Among 9 crystals of space group Pm-3m that contain fluorine, the one with a maximum zone-centre phonon frequency without LO shift of 154 cm⁻¹ is to be found, to within 20 cm⁻¹. The candidates are calculated one at a time in VASP with PBEsol. From earlier calculations, the volume per atom is already available for every candidate. These values are shown below.

```
candidate,volume per atom (Å³)
K3TeF,28.48
Na3TeF,20.35
Li3OF,9.73
Cs3TeF,38.21
Ca3AsF3,21.56
Rb3TeF,32.78
SrCd3F8,13.79
Mg3NF3,10.66
SrCa3F8,13.98
```

Earlier results for crystals of space group Pm-3m that contain fluorine show that those with a larger volume per atom mostly have a lower maximum zone-centre phonon frequency without LO shift. This is used to guide the choice of the next candidate.

To begin with, the maximum zone-centre phonon frequency without LO shift of K3TeF is calculated. It is 214 cm⁻¹. The result lies above the target. For this reason Rb3TeF is taken next, as its volume per atom is larger (32.78 Å³). A value of 187 cm⁻¹ is obtained. From the last two results, a straight line suggests a volume per atom of about 38.04 Å³. The candidate closest to this is Cs3TeF, with 38.21 Å³, and a value of 162 cm⁻¹ is found. Since the result is close enough to the target, 154 cm⁻¹, this crystal is taken as the answer.